GFN1-xTB calculations in tblite locate the biaxial strain in the (0001) plane that gives Ru (hcp) a density of 11.66 g/cm³, within 0.02 g/cm³. The setup permits calculations at 0, +0.75, +1.5 and +2.25 % and at no other settings.

Starting at 0 %, the result is 11.93 g/cm³. The current result is too high, and stretching a crystal usually lowers its density. The search therefore tries +0.75 % next and obtains 11.80 g/cm³. A linear estimate from the last two results points to roughly +1.56 %, so the next run goes to +1.5 %, the closest available setting, and returns 11.66 g/cm³. That result meets the tolerance, and the search ends after three runs.